Our question concerns GaB4N5 (R3m): what biaxial strain in the (10-10) plane brings its minimum direct gap to 2.97 eV, give or take 0.05 eV? To find out, we run r2SCAN+rVV10 calculations in VASP 6.6.1. Before these calculations, all structures were relaxed with a different method, r2SCAN. Keep in mind that runs are available only at -1, 0, +1 and +2 %, so the answer has to be one of these values.

We begin with a run at +2 %, which gives 2.87 eV.

Run one took an extreme setting and fell short. Settings on one side are all that is left. Trying +1 % gives 3.12 eV.

No available setting meets the target of 2.97 eV. It lies between the results for the neighbouring settings +1 % and +2 %, yet both miss it by more than the tolerance allows. Of these, +2 % comes closest with 2.87 eV, while linear interpolation between them places the target at roughly +1.6 %.